**A target change in volume per atom among point defects in crystals that contain selenium**

We look for a change in volume per atom of -0.707 %, within 0.100 %, among 14 point defects in crystals that contain selenium. One crystal is calculated at a time. The method is MACE-MPA-0, and the program is MACE 0.3.16. Previously calculated values of the distance to the site's neighbours are shown below. Each row is one candidate.

```
candidate    crystal structure                                          defect  mean distance to neighbours (Å)
MgZn6Te2Se5                R3m                      Au-doped, cell of 42 atoms                             2.71
Al3CuAs2Se2              P-4m2                      Sb-doped, cell of 32 atoms                             2.61
Pt3Te4Se2                   Cm                                        8.33% Bi                             2.79
ZnHgSe2                    R3m  25% Ga, −1% biaxial strain in the (0001) plane                             2.55
Pb7Se2S5                   P-1                      Al-doped, cell of 28 atoms                             2.79
HgPt2Se3                 P-3m1                                        8.33% Au                             2.74
ZrSe                 NiAs type                      Pb-doped, cell of 36 atoms                             2.93
CdAg2SnSeS3                 Cm                      Co-doped, cell of 32 atoms                             2.34
MgPb2SeS2                 Immm                      Sb-doped, cell of 30 atoms                             2.86
Al2CuAsSe2               I-4m2                      Br-doped, cell of 30 atoms                             2.88
ZnCdTeSe                  Pmm2                                        12.5% In                             2.76
ThSeO                   P4/nmm                      Te-doped, cell of 24 atoms                             3.32
HgSe                    P3_221                      Zn-doped, cell of 24 atoms                             2.50
Cu2GeSe3                  Imm2                      Si-doped, cell of 30 atoms                             2.35
```

Earlier results for point defects in crystals that contain selenium show a trend. Those with a larger distance to the site's neighbours mostly have a larger change in volume per atom. This trend guides the choice of candidates. The search starts with Pb-doped ZrSe. The result is 2.085 %. This is too high. So a crystal with a smaller distance to the site's neighbours is next: Si-doped Cu2GeSe3, with 2.35 Å. It gives -0.774 %. The result is within the tolerance of the target. This crystal is the answer, found after two runs.